To find the biaxial strain in the (001) plane at which NbC (rock salt) has a Fermi velocity of 7.997 ×10⁵ m/s (within 0.020 ×10⁵ m/s), I ran a series of PBEsol calculations with FLEUR. Keep in mind that the available settings are limited to 0, +0.8, +1.6 and +2.4 %.

Starting at +2.4 %, the calculation yields 7.890 ×10⁵ m/s.
The first run used the setting at the very end of the range, and its result was too low, so the search continued with the settings on the only side left, beginning with +0.8 %. It gave 8.102 ×10⁵ m/s.
Drawing a straight line through the two most recent points puts the target near +1.59 %, so the next run is at +1.6 %, the closest setting available, and it yields 7.996 ×10⁵ m/s.
That meets the target within the tolerance, so we can stop here.